**Setting the minimum direct gap of CsNbWO6 (Imma) through control of biaxial strain in the (100) plane**

The question addressed here is at which biaxial strain in the (100) plane the minimum direct gap of CsNbWO6 (Imma) equals 2.945 eV to within 0.009 eV. Calculations with PBEsol in VASP are used to answer it. The available runs are restricted to the settings 0, +1.5, +3 and +4.5 %.

At 0 %, the first run yields 2.998 eV. Because the initial run was made at the extreme setting and its value was too high, the search could continue in one direction only. At +3 % the value is 2.888 eV. Drawing a straight line through the two most recent results gives about +1.4 % for the target. The run at +1.5 %, the nearest available setting, gives 2.945 eV. This meets the target within the tolerance, and the search is concluded.